Pressure needed for a chosen volume per atom in IrMoSiGe (Pmm2)

Question: at which pressure does the volume per atom of IrMoSiGe (Pmm2) reach 13.826 Å³, within 0.020 Å³? We answer this with r2SCAN calculations in VASP 6.6.1. Runs are only possible at 0, 3, 6 and 9 GPa.

The search begins at 0 GPa, with a result of 14.006 Å³. So far the result is too high. From physics, pressure lowers the volume per atom. The next setting is chosen on the side this points to. 3 GPa gives 13.834 Å³. The result falls within the tolerance. The search is done, with two runs in total.